### Finding the share of Cd replaced by Zn at which CdTe (zinc blende) has the desired mean nearest-neighbour distance

This search concerns CdTe (zinc blende): which share of Cd replaced by Zn brings its mean nearest-neighbour distance to 2.855 Å, within 0.009 Å? Each run is a calculation with PBE in GPAW 26.7.0. Runs can be carried out at the following settings only: 0, 25, 50, 75 and 100 %.

A first run is made at 50 %. It gives 2.729 Å.
The result falls short of the target. To find which way to go, a further run is made at 100 %, which gives 2.670 Å.
The last step led away from the target. Turning to the other side, the run at 0 % gives 2.856 Å.
This agrees with the target of 2.855 Å within the tolerance. The search stops.